This search looks for the share of Cd replaced by Zn at which Cd2TeSe (P-4m2) has a volume per atom of 32.02 Å³, within 0.30 Å³. Each run uses PET-MAD-S 1.6 in UPET. Runs are available only at 0, 25, 50, 75 and 100 %.

The first setting is 75 %. It gives 27.04 Å³.

The value is below the target. The direction is not yet known. A second run at 25 % gives 30.23 Å³.

The value moved toward the target but fell short. So the next run goes further, to 0 %. It gives 32.02 Å³.

The target of 32.02 Å³ is reached within the tolerance. The search ends here after three runs.